I want to know at what strain along [111] under uniaxial stress the volume per atom of CoSi2 (fluorite) comes to 12.38 Å³, within 0.01 Å³, and I determine this from PBEsol calculations run in VASP. For this check, calculations are possible at -3, -2, -1 and 0 % only, and I cannot add intermediate settings.

My first setting was 0 %, which gives 12.50 Å³. The value so far is too high. Since stretching a crystal usually gives it more volume, I moved to -2 %, which gave 12.38 Å³. This is close enough to the target of 12.38 Å³, and the search ends after two runs.